We used VASP with PBEsol to work out which biaxial strain in the (100) plane gave NbRu2Mo (P4/mmm) a volume per atom of 14.800 Å³, allowing 0.020 Å³ either way. Only the settings -0.75, 0, +0.75 and +1.5 % are admissible for the calculations.

We opened with a run at 0 %. It returned 14.912 Å³. At this point the value was too high. We knew that stretching a crystal usually gives it more volume, so we moved to -0.75 %, which gave 14.787 Å³. That was within the tolerance, so we stopped there. Between the runs, an interpolation put exactly 14.800 Å³ at roughly -0.672 %.